## Search over biaxial strain in the (0001) plane for a chosen volume per atom of Na2LiCuSe2 (P-6m2)

This entry records a search over biaxial strain in the (0001) plane for Na2LiCuSe2 (P-6m2). The target is a volume per atom of 19.55 Å³, within 0.02 Å³, and each run is a PBEsol calculation in the unnamed plane-wave code. The available runs cover -1, -0.5, 0, +0.5 and +1 % and nothing in between.

At 0 % the result is 19.64 Å³. At this point the value was too high, and it is known that stretching a crystal usually gives it more volume. Following that, I tried -0.5 %, which gave 19.55 Å³. That is within the tolerance, so I ended the search here after two runs.